### Screening of crystals that contain lead for maximum zone-centre phonon frequency without LO shift

The search seeks, among 10 crystals that contain lead, one with a maximum zone-centre phonon frequency without LO shift of 663.89 cm⁻¹ to within 20.00 cm⁻¹, calculating each candidate in turn with MACE-MPA-0 in MACE.

The bulk modulus of each candidate, known from earlier calculations, is listed below.

| candidate | structure | bulk modulus (GPa) |
|---|---|---|
| Ba2TiPbO6 | Amm2 | 84 |
| ZnPbAsP | P3m1 | 29 |
| BaAl2PbO6 | P4/mmm | 130 |
| GeSnPb4C4 | Imm2 | 72 |
| Ge7SnPb4 | Cm | 37 |
| Sn3PbO8 | Cmmm | 159 |
| SrZr2PbO6 | Fm-3m | 159 |
| Si5Pb3 | Amm2 | 46 |
| BeAg2PbSe4 | I-4 | 48 |
| HfTi2Pb3O9 | Pmm2 | 70 |

Candidates are selected according to a trend among crystals that contain lead: earlier results show that a higher bulk modulus mostly goes with a higher maximum zone-centre phonon frequency without LO shift. For ZnPbAsP, the first candidate, the maximum zone-centre phonon frequency without LO shift comes out as 290.89 cm⁻¹. Since the value is too low, BaAl2PbO6 follows, with its higher bulk modulus of 130 GPa. The result is 615.89 cm⁻¹. Too low, so the search turns to a higher bulk modulus, choosing Sn3PbO8 (159 GPa), which gives 671.34 cm⁻¹. This meets the target of 663.89 cm⁻¹ within the tolerance, so the crystal is the one looked for.